Using PBE in GPAW 26.7.0, I look for the share of Y replaced by Sc at which YSb (rock salt) reaches a lattice parameter b of 4.3046 Å, within 0.0100 Å. Available settings: 0, 33.3, 66.7 and 100 %. Calculations at other settings are not possible.

At 66.7 %, the result is 4.2308 Å.
That is too low, and one run does not show which way to go, so I try 0 %. It gives 4.3810 Å.
Drawing a straight line through the last two results puts the target near 34 %. At 33.3 %, the nearest setting, I obtain 4.3068 Å.
It matches the target of 4.3046 Å within the tolerance. Search complete.